Finding the strain along [001] under uniaxial stress that gives ZrHfTi2O8 (Pm) its wanted uniaxial stress

This search asks at which strain along [001] under uniaxial stress ZrHfTi2O8 (Pm) reaches a uniaxial stress of 0.38 GPa, within 0.08 GPa. MACE with MACE-MPA-0+D3(BJ) supplies the values. Only the settings -2, -1, +1 and +2 % are available for a run, and the search stays within them.

At −2 %, the first calculation yields −0.75 GPa. The current result is too low. Since more stretching needs more tensile stress, the next run moves to −1 %, which gives −0.39 GPa. A linear estimate from the last two runs puts the target near +1.1 %. We run the nearest available setting, +1 %, and obtain 0.42 GPa. The result falls within the tolerance, which completes the search.